# Finding the biaxial strain in the (010) plane that gives MgZn3O4 (Pm) a target band gap

Which biaxial strain in the (010) plane brings the band gap of MgZn3O4 (Pm) to 1.554 eV, within 0.004 eV? The answer is sought with r2SCAN in GPAW 26.7.0. Calculations are available only at the following settings: -0.75, 0, +0.75 and +1.5 %.

At 0 %, the result is 1.635 eV.

Since the result is too high and one run cannot tell the direction, a second run follows at +0.75 %. It gives 1.594 eV.

A straight line through the last two runs reaches the target at about +1.48 %. The nearest available setting is +1.5 %, which gives 1.552 eV.

With this value inside the tolerance, no further runs are needed.